Searching crystals of space group I4/mmm that contain silicon for a given elastic constant C13

Which crystal, of 13 crystals of space group I4/mmm that contain silicon, reaches an elastic constant C13 of 35 GPa, within 4 GPa? Candidates are calculated singly with PBEsol in Quantum ESPRESSO.

Earlier calculations give the volume per atom of each candidate:

```
candidate  volume per atom (Å³)
WSi2                      13.35
MoSi2                     13.25
LaRu2Si2                  17.36
LaRh2Si2                  17.14
ZrFe2Si2                  13.40
LaIr2Si2                  17.23
BaMg2Si2                  23.24
SrCu2Si2                  16.79
YRu2Si2                   16.24
SrCd2Si2                  21.89
ZrNi2Si2                  13.40
LaNi2Si2                  15.87
LaCo2Si2                  15.56
```

For crystals of space group I4/mmm that contain silicon, earlier results link a larger volume per atom to a lower elastic constant C13 in most cases, which helps pick the next candidate.

WSi2 comes first. Its elastic constant C13 is 102 GPa. The result exceeds the target, so a crystal with a larger volume per atom follows. LaRu2Si2, with 17.36 Å³, gives 79 GPa. Above the target. SrCd2Si2 has a larger volume per atom, 21.89 Å³, and gives 49 GPa. The last result is too high. A larger volume per atom points to BaMg2Si2 (23.24 Å³), which gives 35 GPa. This crystal meets the target of 35 GPa, and the search ends after four runs.